**Tuning the volume per atom of Sr2SnO4 (I4/mmm) through the biaxial strain in the (110) plane**

It is to be determined at which biaxial strain in the (110) plane a volume per atom of 15.19 Å³ ± 0.03 Å³ is obtained for Sr2SnO4 (I4/mmm). Rigid-ion Morse calculations are run in LAMMPS 22 Jul 2025 for this. Runs may be carried out at -1.6, -0.8, 0, +0.8 and +1.6 %, and at no other settings.

A first run at +1.6 % gives 15.35 Å³. Because stretching a crystal usually gives it more volume, a value that is too high indicates on which side the next setting should lie. The setting 0 % was taken and yielded 15.03 Å³. About +0.80 % is obtained as a linear estimate from the last two runs. +0.8 % is the nearest setting available, and 15.19 Å³ is found there. With this, the target of 15.19 Å³ is met within the tolerance, and the search is ended.